### Target volume per atom for Na4FeO3 (Cc): search over the strain along [001] under uniaxial stress

The question is at which strain along [001] under uniaxial stress the volume per atom of Na4FeO3 (Cc) reaches 14.67 Å³, within 0.01 Å³. It is answered by r2SCAN calculations in VASP. No settings other than -1, 0, +1 and +2 % are accessible for the runs.

At +2 %, a value of 14.76 Å³ is found in the first run.

It is known that stretching a crystal usually gives it more volume. With the current value too high, the search was therefore moved to +1 %, which gave 14.67 Å³. With this, the target of 14.67 Å³ is met within the tolerance, and the search is ended.